## Crystals that contain copper: screening for a given c-axis lattice thermal conductivity at 300 K

Which of these 12 crystals that contain copper has a c-axis lattice thermal conductivity at 300 K of 12.1 W/(m K), within 0.5 W/(m K)? I calculated the c-axis lattice thermal conductivity at 300 K with r2SCAN in the unnamed plane-wave code, one candidate at a time.

This table gives the mean atomic mass of each candidate, known before the search.

| candidate | structure | mean atomic mass (u) |
|---|---|---|
| In2CuAgTe4 | I-4 | 113.93 |
| Cu2AgSbSe4 | I-42m | 84.08 |
| GaCuHg2S4 | I-4 | 82.84 |
| ZnCu2GeSe4 | I-4 | 72.62 |
| Cu2HgGeTe4 | I-42m | 113.84 |
| ZnCu2PbSe4 | I-4 | 89.44 |
| GaCuSe2 | I-42d | 72.80 |
| Zn2AlCuS4 | I-42m | 43.69 |
| Tl2CuAgTe4 | I-4 | 136.32 |
| Zn2GaCuS4 | I-42m | 49.03 |
| InCuSe2 | I-42d | 84.08 |
| Zn2InCuS4 | I-42m | 54.67 |

I chose the next candidate using a trend from earlier results for crystals that contain copper: where the mean atomic mass is higher, the c-axis lattice thermal conductivity at 300 K is mostly lower.

First candidate: In2CuAgTe4, with 3.5 W/(m K). That is too low, so next is a crystal with a lower mean atomic mass: ZnCu2GeSe4, with 72.62 u. It gives 6.5 W/(m K). Since the result is below the target, I picked Zn2AlCuS4, with a lower mean atomic mass of 43.69 u. Its result is 12.4 W/(m K). This is the crystal I was looking for, so the search ends here.